Locating the biaxial strain in the (001) plane at which BiSCl (Pnma) reaches a target band gap

The question is which biaxial strain in the (001) plane brings the band gap of BiSCl (Pnma) to 1.823 eV, within 0.009 eV. Calculations with PBE in GPAW answer it. All crystal structures come from a prior relaxation with PBE+D3(BJ). Runs are available only at -1.5, 0, +1.5 and +3 %.

The first run, at 0 %, gives 1.773 eV. Below target, direction not yet known. A second run at +1.5 % yields 1.717 eV. A straight line through the last two runs reaches the target at about -1.3 %. The nearest available setting, -1.5 %, gives 1.829 eV. This is within tolerance. The search ends.